Tuning the Young's modulus of LaPb3 (Cu3Au type) by pressure

I want the pressure at which the Young's modulus of LaPb3 (Cu3Au type) reaches 101.5 GPa, within 2.0 GPa. I calculate it with PBEsol in VASP 6.6.1. My choice is limited to 0, 2, 4 and 8 GPa.

I start at 0 GPa. It gives 62.9 GPa. Since the first run sat at an extreme setting and gave too low a value, only one direction is left to search. The next run used 2 GPa. It gave 72.8 GPa.

Drawing a straight line through the last two results, I expect the target at about 7.8 GPa. At 8 GPa, the nearest setting, the result is 100.3 GPa. That meets the target of 101.5 GPa, and I end the search.